The aim is to find, among 11 crystals of space group R3, a crystal whose band gap is 2.7 eV within 0.2 eV. We use r2SCAN in GPAW and calculate one candidate at a time. We took the structures as relaxed with PBEsol and did not relax them again.

Each candidate's mean atomic mass is available in advance, as listed below.

| candidate | mean atomic mass (u) |
|---|---|
| Ga3InO6 | 42 |
| YAl2InO6 | 35 |
| Ga5InP6 | 54 |
| AlBi3O6 | 75 |
| TaCr3Si4 | 56 |
| HfZn2SnO6 | 52 |
| HfZn2GeO6 | 48 |
| AlInO3 | 38 |
| FeRuBi2O6 | 67 |
| HfZn2SiO6 | 43 |
| Li2TaNbO6 | 38 |

Earlier results for crystals of space group R3 show that those with a higher mean atomic mass mostly have a smaller band gap. This guides the choice of candidates.

We start with TaCr3Si4, which gives 0.0 eV.

The result is below the target. Next is AlInO3, with a lower mean atomic mass of 38 u, which gives 3.1 eV.

The result is above the target. Next is Ga3InO6, with a higher mean atomic mass of 42 u, which gives 2.8 eV.

This crystal is the one we were looking for.